# Share of Zr replaced by Sc and the lattice parameter a of ZrB2 (P6/mmm)

Search for the share of Zr replaced by Sc that brings the lattice parameter a of ZrB2 (P6/mmm) to 3.151 Å, within 0.002 Å. The values are calculated with PET-OMAD-S in UPET 0.3.1. Runs can be made only at 0, 33.3, 66.7 and 100 %. Settings in between cannot be run.

First run: 66.7 %, giving 3.134 Å. The result is below the target. To find the direction, a second run is made at 0 %. Result: 3.156 Å. Between 0 % and 66.7 % the value crosses the target. The run at 33.3 % gives 3.144 Å. The search ends without a match. The target 3.151 Å falls between the results for 0 % and 33.3 %, two neighbouring settings. Neither lies within the tolerance. 0 % comes closest, at 3.156 Å. Linear interpolation puts the target near 14 %.